Adjusting biaxial strain in the (0001) plane to reach a set volume per atom for Sb8TeSe3 (P3m1)

The volume per atom of Sb8TeSe3 (P3m1) is to be brought to 29.609 Å³ (tolerance 0.040 Å³) by varying the biaxial strain in the (0001) plane. Each run uses PBE in Quantum ESPRESSO 7.5. Settings that can be run are limited to -3.6, -2.4, -1.2 and 0 %.

The first calculation, at 0 %, yields 29.876 Å³. Current value: too high. Since stretching a crystal usually gives it more volume, the next setting is -1.2 %. Result: 29.593 Å³.

That meets the target 29.609 Å³ within tolerance. Search stopped after two runs. Exactly 29.609 Å³ would lie at about -1.13 %, interpolated from the runs.